So here's the problem: for Cd2CuAuPb2 (F222), what strain along [001] under uniaxial stress gives a volume per atom of 22.674 Å³, to within 0.020 Å³? We'll work it out with PBE calculations in SIESTA. Runs exist for -3, -1.5, 0, +1.5 and +3 %. Those are the only settings we can pick from.

We start at 0 % and get 22.870 Å³. The value so far is too high. We know that stretching a crystal usually gives it more volume, so the next setting should lie on the side that corrects this. That points to -3 %, which gives 22.622 Å³. We've bracketed the target between -3 % and 0 %. So we go to -1.5 %, between the two, and get 22.743 Å³. Here we run out of settings. The target, 22.674 Å³, falls between the results for -3 % and -1.5 %, which sit next to each other in the list, yet both miss the tolerance. The nearest is -3 % with 22.622 Å³, and a linear estimate between them puts the target at roughly -2.4 %.